Finding among crystals with the rock-salt structure a crystal with a given lattice parameter a

The aim is to find, among 12 crystals with the rock-salt structure, a crystal with a lattice parameter a of 5.7324 Å, accepted within 0.0600 Å. Each candidate is calculated separately with AM05, using VASP.

The following table gives the mean atomic mass of every candidate, which is known in advance.

| candidate | mean atomic mass (u) |
|---|---|
| SnAs | 96.82 |
| YSe | 83.94 |
| LaN | 76.46 |
| MgS | 28.18 |
| TlBr | 142.14 |
| LaS | 85.48 |
| YBi | 148.94 |
| SnTe | 123.16 |
| TiC | 29.94 |
| ZnS | 48.72 |
| YSb | 105.33 |
| BaSe | 108.15 |

In earlier results for crystals with the rock-salt structure, the lattice parameter a mostly rises with the mean atomic mass, so that a higher mean atomic mass goes with a larger lattice parameter a. The candidates are chosen accordingly.

The first candidate is YBi, with a calculated lattice parameter a of 6.2411 Å. The last result exceeds the target, so SnTe is calculated next, with a lower mean atomic mass of 123.16 u. It gives 6.2996 Å. With SnTe, the result moved away from the target instead of toward it. The mean atomic mass is a useful guide but not a complete one, and the search continues. Because the value is too high, the search turns to LaS, which has a lower mean atomic mass (85.48 u). The calculation gives 5.8075 Å. By a straight line through the two latest results, the target lies near a mean atomic mass of 79.73 u. So next is LaN, at 76.46 u: 5.2528 Å. From the last two points, a straight line predicts a mean atomic mass of roughly 84.26 u. The nearest remaining crystal is YSe, with 83.94 u. It yields 5.6933 Å. The search is complete after five runs, because this crystal matches the target within the tolerance.